Using GPAW with PBE, candidates from 11 crystals that contain selenium are calculated one by one until one has a density of 7.79 g/cm³ within 0.10 g/cm³. The table below lists the mean atomic mass of each candidate, which is already known.

<table>
<tr><th>candidate</th><th>mean atomic mass (u)</th></tr>
<tr><td>Ru2SnSeS2 (Pc)</td><td>77.3</td></tr>
<tr><td>IrTeSe (Pmn2_1)</td><td>132.9</td></tr>
<tr><td>MgPbSe2 (R3m)</td><td>97.4</td></tr>
<tr><td>Zn6Te3SeS2 (P31m)</td><td>76.5</td></tr>
<tr><td>GeSnTeSe (P1)</td><td>99.5</td></tr>
<tr><td>AuSbSe2 (P3m1)</td><td>119.2</td></tr>
<tr><td>Ga4SeS5 (P1)</td><td>51.8</td></tr>
<tr><td>BeCd2Te2Se (P3m1)</td><td>94.7</td></tr>
<tr><td>Sn4Se3S (Pm-3m)</td><td>93.0</td></tr>
<tr><td>SnBi2Se3 (Immm)</td><td>128.9</td></tr>
<tr><td>Pb4Se3S (Pm-3m)</td><td>137.2</td></tr>
</table>

Among crystals that contain selenium, earlier results show that a higher mean atomic mass mostly goes with a higher density, and the choice follows this.

Starting with Ga4SeS5 gives 3.69 g/cm³. Below target, so the search moves to a higher mean atomic mass: AuSbSe2 at 119.2 u gives 6.52 g/cm³. That is too low, so a crystal with a higher mean atomic mass is next: Pb4Se3S, whose mean atomic mass is 137.2 u. It gives 7.78 g/cm³. That matches the target of 7.79 g/cm³, so this is the crystal the search was looking for. Total: three runs.